Using PBEsol in VASP 6.6.1, I searched for the strain along [001] under uniaxial stress at which Si2GeO6 (C222) has a minimum direct gap of 4.545 eV, to within 0.007 eV. The available runs cover 0, +1, +2 and +3 % and nothing in between.

At 0 % the result is 4.629 eV. My first run used a setting at one end of the available range, and the value came out too high. That left only the settings on one side. I ran +2 % next, and it gave 4.543 eV.

This lies close enough to the target of 4.545 eV, and I stopped after two runs. By interpolation between runs, the value would be exactly 4.545 eV at about +1.95 %.